To find a crystal with a formation energy of -2.809 eV/atom (tolerance 0.100 eV/atom) among 11 crystals of space group P4/mmm, we calculated candidates individually with PBE in the unnamed plane-wave code.

Values of the mean nearest-neighbour distance from earlier calculations are available for all candidates and are collected in the table below.

| candidate | mean nearest-neighbour distance (Å) |
|---|---|
| Pt8Si3Ge | 2.4958 |
| Mg6Zn2AlN | 2.4546 |
| Ba2NbBiO6 | 2.2668 |
| GaAgTeSe | 2.8556 |
| BaCaSn2O6 | 2.2250 |
| Ca2GaSbO6 | 2.0818 |
| KLaTi2O6 | 2.1138 |
| CaZr2SnSe6 | 2.8249 |
| LaPd2As2 | 2.7227 |
| FeCo2Ni | 2.4967 |
| LaYV2O6 | 2.0791 |

Guided by earlier results for crystals of space group P4/mmm, candidates were chosen on the basis that a larger mean nearest-neighbour distance mostly goes with a higher formation energy among them.

With Pt8Si3Ge as the first candidate, the formation energy is -0.633 eV/atom. Being too high, the value calls for a smaller mean nearest-neighbour distance. For Ca2GaSbO6, with 2.0818 Å, the result is -2.075 eV/atom. Next, LaYV2O6 was chosen for its smaller mean nearest-neighbour distance of 2.0791 Å, since the previous value was too high. It yields -2.750 eV/atom. The search among crystals stopped here, with the sought crystal identified after three runs.